Searching among crystals that contain boron for a wanted volume per atom

Which of 12 crystals that contain boron has a volume per atom of 20.7 Å³, within 0.5 Å³? To find out, I calculated the volume per atom for one candidate at a time. I used PET-OMat-S in UPET.

The mean atomic mass is already known for every candidate. It is listed in the table below.

\begin{tabular}{lr}
\hline
candidate & mean atomic mass (u) \\
\hline
VCrB2 (C2/m) & 31 \\
AlInBN3 (P3m1) & 32 \\
Al3B2As5 (R3m) & 48 \\
CoNi2B3 (Cmcm) & 35 \\
KZn2BCl2O3 (R32) & 33 \\
Ga2InBSb4 (Pmm2) & 94 \\
HfTiB2 (Pmc2\_1) & 62 \\
Hf2Nb4B2C3 (C2) & 71 \\
Al3GaB2As6 (Cm) & 52 \\
FeCo3Ni4B4 (Amm2) & 43 \\
VZn2BO6 (R3) & 29 \\
CeYCo6B4 (P6/mmm) & 52 \\
\hline
\end{tabular}

We use a trend to guide the search. For crystals that contain boron, earlier results link a higher mean atomic mass to a larger volume per atom in most cases.

The first crystal to be calculated is VZn2BO6. It gives 10.0 Å³. The result falls short of the target. The next crystal needs a higher mean atomic mass. HfTiB2 fits this with 62 u. Its result is 11.9 Å³. The value lies below the target. A crystal with a higher mean atomic mass is therefore next. This is Ga2InBSb4, at 94 u. The result is 28.3 Å³. The last result is above the target. So I looked for a lower mean atomic mass. Hf2Nb4B2C3 has a mean atomic mass of 71 u and gives 13.2 Å³. After four runs, no matching crystal was found. The search rule and the earlier results set the expected mean atomic mass between 71 u and 94 u. However, no untried candidate has a mean atomic mass in this interval. The nearest result belongs to Hf2Nb4B2C3, with a value of 13.2 Å³.